For Zr3Au (Pm-3n), the share of Zr replaced by Ta that gives a volume per atom of 18.65 Å³ within 0.20 Å³ is determined with PET-MAD-S 1.6, using UPET. Runs are possible only at the following settings: 0, 33.3, 66.7, 83.3 and 100 %.

A first run is made at 0 % and gives 20.97 Å³. 66.7 % was chosen next and gave 18.66 Å³. It was selected because the first run, made at an extreme setting, gave a value that was too high, which leaves only the settings on one side. The target of 18.65 Å³ is thereby met within the tolerance. No further runs are needed.